This search looks for the biaxial strain in the (001) plane that brings the mean nearest-neighbour distance of MgAl2O4 (spinel) to 1.903 Å, to within 0.002 Å, using PET-OMAD-S+D3(BJ) calculations in UPET 0.3.1. The set of permitted settings is limited to -4.5, -3, -1.5 and 0 %.

At 0 %, the first run yields 1.917 Å. −3 % is chosen next because the value is too high and stretching a crystal usually moves its atoms apart. The calculation returns 1.888 Å. From the last two runs, a linear estimate places the target at about −1.4 %. At −1.5 %, the nearest setting available, the result is 1.902 Å. This value is close enough to the target, and the search stops here.